We are looking for a crystal with a shear modulus of 36.22 GPa, give or take 2.00 GPa, among 10 crystals of four elements. Each candidate is calculated in turn with PBE, using VASP.

For each candidate, the mean nearest-neighbour distance from previous calculations is listed below.

```
candidate            mean nearest-neighbour distance (Å)
Li4PbSe2I2 (P4/mmm)                                2.700
AlIn3As3P (Pm)                                     2.538
Be2Cd2TeSe3 (Pmm2)                                 2.410
Al3InAs3P (Pmm2)                                   2.454
ZnGaInTe4 (I-4)                                    2.707
Y2GaInN4 (P-42m)                                   2.112
MgZnGe2O6 (R3)                                     1.923
MgCd3Te2Se2 (P3m1)                                 2.734
Sr2MgWO6 (Fm-3m)                                   2.126
RbKLa2Te4 (C2/m)                                   3.349
```

Earlier results for crystals of four elements show that those with a larger mean nearest-neighbour distance mostly have a lower shear modulus, which guides the choice here.

The calculation for ZnGaInTe4, the first candidate, gives 16.11 GPa. Since that is too low, Be2Cd2TeSe3 is run next for its smaller mean nearest-neighbour distance (2.410 Å). It gives 24.88 GPa. By a linear estimate the target sits at a mean nearest-neighbour distance of about 2.026 Å, so the next candidate is Y2GaInN4, with 2.112 Å, the nearest of those left. Result: 36.22 GPa. This is the crystal we were looking for, so the search stops here.